Among 13 crystals that contain chlorine, a crystal with a minimum direct gap of 3.5 eV, within 0.2 eV, is sought. The candidates are calculated individually with G0W0@PBE in ABINIT 10.8.3. Prior to these calculations, all structures were relaxed using r2SCAN. The mean atomic mass of each candidate is already known and is listed below.

```
candidate         structure  mean atomic mass (u)
TlCl              CsCl type                119.91
K2ICl                P4/mmm                 60.14
CsCl              rock salt                 84.18
KCl               rock salt                 37.27
MgHCl              P6_3/mmc                 20.25
PbBrCl                 Cmmm                107.52
CaCl2                  Pnnm                 36.99
MgCl2                  Pnnm                 31.74
SrCl2                  Pnnm                 52.84
InCl              CsCl type                 75.13
CsPbCl3    cubic perovskite                 89.29
CaCl2                rutile                 36.99
K3I2Cl                P-3m1                 67.76
```

Among crystals that contain chlorine, a higher mean atomic mass has in earlier results mostly gone together with a smaller minimum direct gap. The search makes use of this tendency.

The search starts with CaCl2 (Pnnm), and the result is 8.5 eV. The value lies above the target. Moving to a higher mean atomic mass, the next choice is PbBrCl (mean atomic mass: 107.52 u), with the result 4.1 eV. Drawing a straight line through the last two points gives a mean atomic mass of approximately 117.14 u. Among the candidates not yet calculated, TlCl (119.91 u) is nearest, and it gives 3.4 eV. With this result inside the tolerance, the crystal is identified and the search stops.